# Lattice parameter b of InAuCl4 (C2/m) as a function of pressure

For InAuCl4 (C2/m), the pressure is varied until the lattice parameter b is within 0.0020 Å of 3.7553 Å. The runs use PET-OMat-S+D3(BJ) in UPET. Only the following settings can be computed: 0, 0.5, 1 and 2 GPa.

The first run, at 0 GPa, gives 3.7949 Å. So far the result is too high. It is known that pressure usually shortens the lattice parameters. This points to 0.5 GPa as the next setting, and it gives 3.7864 Å.

From a straight line through the two latest points, the target lies at about 2.33 GPa. At 2 GPa, the nearest setting, the result is 3.7566 Å. This meets the target within the tolerance. The search ends after three runs.